**Setting the band gap of MgTe (wurtzite) by varying the shear strain between [11-20] and [1-100]**

The task is to find the shear strain between [11-20] and [1-100] at which MgTe (wurtzite) has a band gap of 5.27 eV, to within 0.01 eV. Each run uses mTASK in VASP 6.6.1. All calculations start from structures that had been relaxed with r2SCAN. Runs can only be done at 0, +1.5, +3 and +4.5 %. Nothing in between is available.

A first run at 0 % gives a value of 5.31 eV. With the first run at an extreme setting giving too high a value, there was only one way to go, and +3 % was run next, giving 5.19 eV.

A straight line through the two latest runs crosses the target at about +1.0 %. The run at +1.5 %, nearest to this, gives 5.27 eV. The target of 5.27 eV is met within the tolerance, and the search finishes after three runs.

The following table summarizes every run so far, in chronological order.

```
strain (%)  band gap (eV)
0                    5.31
3                    5.19
1.5                  5.27
```